We require the biaxial strain in its plane that brings the band gap of AuBr (single layer) to 2.087 eV (tolerance 0.007 eV). Runs were made with Quantum ESPRESSO at the PBE level. The settings that can be calculated are -1, 0, +1 and +2 %. Values in between cannot be run.

Starting at +1 %, the value obtained is 2.131 eV. The result exceeds the target, but one run cannot show the trend. A second run at -1 % gives 2.036 eV.

A straight line through the last two runs suggests +0.1 %. The nearest setting that can be used is 0 %, giving 2.086 eV. The value falls within tolerance, which concludes the search after three runs.